## In search of the right strain along [0001] under uniaxial stress: the mean nearest-neighbour distance of In2Pt3 (P6_3/mmc)

At which strain along [0001] under uniaxial stress does the mean nearest-neighbour distance of In2Pt3 (P6_3/mmc) come to 2.7374 Å, within 0.0009 Å? I tried to answer this with PBEsol calculations in VASP. Only the following settings could be computed: -2.25, -1.5, -0.75 and 0 %.

At 0 %, the result is 2.7434 Å.

So far the value was too high. It is well established that stretching a crystal usually moves its atoms apart, so the next setting to try was -0.75 %, and it gave 2.7374 Å. Since this is within the tolerance, there was no need for another run.